# Setting the band gap of C (diamond) by shear strain between [110] and [001]

This search finds the shear strain between [110] and [001] that gives C (diamond) a band gap of 4.307 eV, within 0.009 eV. Each run is an LDA calculation in CP2K 2026.2. Only the settings 0, +1.5, +3 and +4.5 % can be computed.

The search starts at +1.5 %, which gives 4.274 eV.

The value lies below the target. With one point the direction is unknown, so a second run follows at +4.5 %, giving 4.116 eV.

That moved away from the target, so the search turns to 0 % on the other side, which gives 4.304 eV.

This is within the tolerance, so the search ends.